**Which pressure gives CdCO3 (R-3c) the lattice parameter c we want?**

The task is to find the pressure at which CdCO3 (R-3c) has a lattice parameter c of 15.654 Å, within 0.070 Å, using PBEsol calculations in VASP. The search is confined to 0, 3, 6 and 12 GPa, as these are the only settings at which runs can be made.

The search opens at 0 GPa, with a result of 16.178 Å. It is well established that pressure usually shortens the lattice parameters. Given that the current value is too high, 3 GPa is the natural next choice, and it yields 15.811 Å. Closer, but not close enough. Pushing on to 6 GPa gives 15.465 Å. The two neighbouring settings 3 GPa and 6 GPa straddle the target of 15.654 Å, but neither result is close enough to count. The smaller miss belongs to 3 GPa, with 15.811 Å. Joining the two results with a straight line puts the target at about 4.4 GPa.